Task: find the pressure at which the Fermi velocity of Rh (fcc) reaches 7.116 ×10⁵ m/s, within 0.020 ×10⁵ m/s. Calculations with PBE in PySCF. Relaxation was done separately, with PBEsol. Runs are available only at 0, 3, 6 and 12 GPa.

First run at 6 GPa gives 6.939 ×10⁵ m/s. To see which way to go from a value that is too low, run at 12 GPa. It gives 7.115 ×10⁵ m/s. The result is close enough to 7.116 ×10⁵ m/s. Search ends.